Among 11 single layers, we look for an electron affinity of 5.3 eV, within 0.2 eV, by computing one candidate at a time with rSCAN in GPAW 26.7.0. A preceding relaxation with LDA provides the crystal structures used here.

The following table collects the band gap of each candidate as obtained in earlier calculations.

| candidate | band gap (eV) |
|---|---|
| FePTe3 | 0.4 |
| PbO | 3.2 |
| AlN | 3.4 |
| Sc2TeSe2 | 1.3 |
| Al3BN4 | 3.5 |
| ZrS2 | 1.4 |
| Bi2TeSe2 | 1.5 |
| AlB3N4 | 4.6 |
| BN | 5.2 |
| ZrSe2 | 0.6 |
| AlBN2 | 3.8 |

The choice of candidates follows a trend seen in earlier results for single layers. In these, a larger band gap usually comes with a smaller electron affinity.

The first candidate is BN, whose electron affinity comes out at 0.9 eV. The result lies below the target, which points to ZrS2 with its smaller band gap of 1.4 eV. It yields 5.3 eV. This crystal is therefore the one we look for, and the search ends.